The task is to bring the mean nearest-neighbour distance of SrSiGePbO6 (Pmmm) to 1.9817 Å, within 0.0020 Å, by changing the biaxial strain in the (001) plane. Each run is a PET-OMAD-S calculation in UPET 0.3.1. Only a fixed set of settings can be used. These are -1.5, 0, +1.5 and +3 %.

The first run, at 0 %, gives 2.0004 Å.
With the value too high, and knowing that stretching a crystal usually moves its atoms apart, we choose −1.5 %. This run gives 1.9812 Å.
It is within the tolerance. So two runs were enough to reach the target.
An interpolation between the runs puts exactly 1.9817 Å at about −1.46 %.